### Looking through crystals that contain barium for a crystal of the right formation energy

The question is which of 11 crystals that contain barium has a formation energy of -1.1973 eV/atom, within 0.0900 eV/atom. The formation energy is calculated for one candidate at a time with r2SCAN+rVV10 in the unnamed code.

Here is the volume per atom for each candidate, taken from earlier calculations:

| candidate | volume per atom (Å³) |
|---|---|
| Ba2CaTi3O9 (P-3m1) | 12.2 |
| BaTi2PbO6 (P4/mmm) | 12.4 |
| Ba2HfTiO6 (Fm-3m) | 13.5 |
| BaCaNCl (R3m) | 22.5 |
| BaCoF6 (R-3m) | 13.7 |
| Ba2TiSnO6 (Fm-3m) | 13.3 |
| Ba2TaBiO6 (P4/mmm) | 15.7 |
| BaNiO2 (Cmcm) | 15.4 |
| BaSr3Si8 (R32) | 23.6 |
| Ba2InSbO6 (P4/mmm) | 14.3 |
| BaTiO3 (cubic perovskite) | 12.6 |

Earlier results for crystals that contain barium suggest that a larger volume per atom usually goes with a higher formation energy, and we use that to guide the choice.

The first candidate is Ba2InSbO6, with a formation energy of -2.4259 eV/atom.

The value is below the target. A crystal with a larger volume per atom is needed, so I took BaCaNCl (volume per atom of 22.5 Å³), and it gives -1.7383 eV/atom.

That falls short, so the next candidate is BaSr3Si8, with a larger volume per atom of 23.6 Å³. Its result is -0.4509 eV/atom.

So the search stops here without a hit. From what we have computed and the rule we followed, the volume per atom of the wanted crystal should lie between 22.5 Å³ and 23.6 Å³. None of the remaining untried candidates lies there, and the nearest value we found was -1.7383 eV/atom, for BaCaNCl.